Memo: which of the crystals that contain rhodium meets the wanted c-axis Drude plasma energy

This memo covers a search through 14 crystals that contain rhodium for a c-axis Drude plasma energy of 5.3 eV, with a tolerance of 0.2 eV. I run PBEsol calculations in VASP 6.6.1 on one candidate at a time.

From earlier calculations I already have the Fermi velocity of every candidate. They are listed here.

<table>
<tr><th>candidate</th><th>structure</th><th>mean Fermi velocity (×10⁵ m/s)</th></tr>
<tr><td>NbPtRh2</td><td>P4/mmm</td><td>3.80</td></tr>
<tr><td>Ga2PtRh</td><td>P4/mmm</td><td>5.56</td></tr>
<tr><td>CoRhRu</td><td>I4mm</td><td>3.69</td></tr>
<tr><td>Co2RhIr</td><td>P3m1</td><td>3.52</td></tr>
<tr><td>TaCu2Rh</td><td>P4/mmm</td><td>2.92</td></tr>
<tr><td>RhRu3</td><td>P-6m2</td><td>5.52</td></tr>
<tr><td>CdRh</td><td>NiAs type</td><td>4.94</td></tr>
<tr><td>RhRu3</td><td>R-3m</td><td>5.72</td></tr>
<tr><td>PtRhIr2</td><td>I4/mmm</td><td>4.48</td></tr>
<tr><td>TiAlCuRh</td><td>P4mm</td><td>3.18</td></tr>
<tr><td>AgRh2Ru</td><td>P3m1</td><td>3.00</td></tr>
<tr><td>RhIr2Mo</td><td>P3m1</td><td>4.45</td></tr>
<tr><td>Cu2AgRh</td><td>P3m1</td><td>4.32</td></tr>
<tr><td>NbCo2Rh</td><td>P4/mmm</td><td>3.15</td></tr>
</table>

My choice follows a trend from earlier results for crystals that contain rhodium: a higher Fermi velocity mostly means a higher c-axis Drude plasma energy. First run: TiAlCuRh, giving 4.4 eV. Below the target, so next comes CoRhRu, whose Fermi velocity is higher at 3.69 ×10⁵ m/s. It gives 5.8 eV. From the last two runs, a straight line reaches the target at a Fermi velocity of about 3.51 ×10⁵ m/s. I took Co2RhIr (3.52 ×10⁵ m/s), the nearest one left, and got 5.3 eV. This crystal meets the criterion, so I stopped after three runs.